The task is to find the share of Zr replaced by Hf at which ZrSiGe (F222) has a density of 8.702 g/cm³. A deviation of 0.200 g/cm³ is allowed. Each run uses PBEsol in GPAW. Only a fixed set of settings is available. These are 0, 25, 50, 75 and 100 %.

A first run at 25 % gives 7.045 g/cm³.
This value is too low. One run does not show which way to go. So we make a second run at 50 %. It gives 7.802 g/cm³.
Draw a straight line through the last two results. It meets the target near 80 %. The closest setting we can use is 75 %, which gives 8.570 g/cm³.
The value lies within the tolerance. We stop after three runs.